Our question: among 14 crystals of the CdI2 type, which one has a minimum optical phonon frequency of 185 cm⁻¹, to within 5 cm⁻¹? Each candidate is calculated separately with PET-OMAD-S in UPET 0.3.1. The table below gives the mean atomic mass of each candidate, which we know beforehand.

| candidate | mean atomic mass (u) |
|---|---|
| Ag2Au | 138 |
| CaGe2 | 62 |
| BaGe2 | 94 |
| AuPd2 | 137 |
| CaSi2 | 32 |
| Ti2O | 37 |
| Al2Mo | 50 |
| Cu2Au | 108 |
| Ta2C | 125 |
| Ag2O | 77 |
| Sc2C | 34 |
| LiAg2 | 74 |
| LiIn2 | 79 |
| ZrTe2 | 115 |

Among crystals of the CdI2 type, earlier results show that the minimum optical phonon frequency is mostly lower when the mean atomic mass is higher. This guides our choice of candidate. To begin, we take ZrTe2, which gives 102 cm⁻¹. Since the value falls short, we look for a lower mean atomic mass. CaGe2 has 62 u, and its result is 155 cm⁻¹. If the mean atomic mass and the result were linked by a straight line, the target would sit at about 32 u. We choose CaSi2, whose mean atomic mass of 32 u is closest, and get 186 cm⁻¹. We are now close enough to the target of 185 cm⁻¹, and this crystal is the one we wanted.